MgCO3 (R-3c): matching a target isotopically pure lattice thermal conductivity at 300 K by adjusting the biaxial strain in the (0001) plane

For MgCO3 (R-3c), we look for the biaxial strain in the (0001) plane at which the isotopically pure lattice thermal conductivity at 300 K comes to 16.1 W/(m K) within 0.2 W/(m K). All runs use PET-OMat-S and are done in UPET. Runs can be done at -0.75, 0, +0.75 and +1.5 %, but not at any setting in between or beyond.

At +0.75 %, the first result is 13.7 W/(m K). Since the result is too low and the direction is not yet known, we make a second run at 0 %. The result is 14.8 W/(m K). A linear estimate from the last two runs points to about −0.89 %. We use −0.75 %, the nearest setting we can run, and obtain 16.0 W/(m K). This result is close enough, so no further runs are needed.